We look for the strain along [110] under uniaxial stress that brings the phonon-limited electron mobility at 300 K along the stress of SiGe (zinc blende) to 2006.2 cm²/(V s), with a tolerance of 60.0 cm²/(V s). Each run uses r2SCAN in VASP. The mobility also draws on other calculations: HSE06 bands from VASP, and GGA electron–phonon couplings from Quantum ESPRESSO. Only the settings -0.5, 0, +0.5 and +1 % are available for runs.

At +0.5 %, the first calculation yields 1422.3 cm²/(V s).

The value is below the target. A single run gives no direction, so you try -0.5 % next and get 833.9 cm²/(V s).

Wrong direction: the next run, at +1 %, lies on the other side and gives 2041.1 cm²/(V s).

This lies within the tolerance, so the search stops.

If you interpolate between the runs, you get about +0.972 % for exactly 2006.2 cm²/(V s).